For RuTe2 (Pa-3), we ask which share of Te replaced by Se gives a mean nearest-neighbour distance of 2.5889 Å, with a tolerance of 0.0060 Å, and answer it with PET-OMat-S runs in UPET. Runs can be performed at 0, 37.5, 50, 75 and 100 %, but not at any intermediate setting.

We start at 0 %, which gives 2.6692 Å.

A value that is too high at an end setting leaves only one direction open. Moving that way, we try 50 % next and find 2.5757 Å.

The last two runs suggest, on a straight line, a setting of about 43 %. We use 37.5 % and get 2.5919 Å.

This is within the tolerance, so the search ends here after three runs.